Calculations with LDA in GPAW 26.7.0 with local orbitals were made, one candidate at a time, to find which of 9 crystals that contain hafnium reached a band gap of 2.281 eV, within 0.070 eV. The crystal structures had been relaxed with PBE+D3(BJ) before these calculations were made. The following table lists the known mean atomic mass of each candidate.

```
candidate,structure,mean atomic mass (u)
Hf2TiS6,C2/m,66.4
HfTiCl8,P2,51.0
Hf3Se5S,Cm,106.9
ZrHfTiSe6,P3m1,87.9
ZrHfTe2Se2,P2/m,113.8
HfTaSe2S2,Pm,96.9
HfSeS,C2/m,96.5
HfTiBr8,P2,86.6
ZrHfTiTe6,P3m1,120.4
```

For crystals that contain hafnium, a higher mean atomic mass had mostly coincided with a smaller band gap in earlier results, so candidates were selected with this in mind. The search began with HfSeS, which gave 0.224 eV. The value fell short of the target, and HfTiCl8, whose mean atomic mass of 51.0 u was lower, was calculated next. It gave 2.239 eV. This was the crystal that had been sought, and the search ended there.